**How the biaxial strain in the (0001) plane can bring Be (hcp) to a wanted mean nearest-neighbour distance**

The aim of this part is to find the biaxial strain in the (0001) plane at which the mean nearest-neighbour distance of Be (hcp) reaches 2.194 Å, to within 0.001 Å, using AM05 calculations in SIESTA. Only the settings -1.6, -0.8, 0, +0.8 and +1.6 % were available for the runs.

The search begins at +1.6 %, where the result is 2.210 Å. Physics gives a clear hint here: stretching a crystal usually moves its atoms apart. With the value too high, the next setting to try was 0 %, and it produced 2.199 Å.

A linear estimate from the last two runs puts the target near -0.73 %, so I chose the nearest available setting, -0.8 %, where the result is 2.194 Å. Since this result lies within the tolerance, the search was complete after three runs.